The search covers 8 crystals of space group P-6m2 that contain sulfur and looks for a bulk modulus of 51 GPa, allowing 1 GPa. Candidates are calculated singly with rev-vdW-DF2, using CP2K 2026.2.

Each candidate's formation energy has been calculated before, and the table below summarizes these results.

```
candidate  formation energy (eV/atom)
TaMoS4                        -1.1862
TaMoSe2S2                     -0.9819
Al2SeS                        -0.9090
TaNbS4                        -1.2967
HfMoS4                        -1.2698
WSeS                          -0.7627
ReSeS                         -0.2498
WMoTe2S2                      -0.5055
```

Earlier results for crystals of space group P-6m2 that contain sulfur indicate that a higher formation energy mostly goes with a lower bulk modulus, and the workflow uses this to choose among the candidates.

1. The first calculation, for TaNbS4, yields 59 GPa.
2. This is too high, so the next candidate should have a higher formation energy. The choice is TaMoSe2S2, whose formation energy is -0.9819 eV/atom, and it gives 54 GPa.
3. From the last two points, a linear estimate suggests a formation energy of roughly -0.7930 eV/atom. The candidate nearest to this is WSeS, with -0.7627 eV/atom, and its result is 55 GPa.
4. Against the rule of thumb, the result for WSeS lies further from the target than before, so the formation energy does not account for everything. The search proceeds. Since the result lies above the target, a crystal with a higher formation energy is taken next: WMoTe2S2, at -0.5055 eV/atom, which gives 51 GPa.

The result matches the target of 51 GPa within the tolerance, so the search stops with this crystal.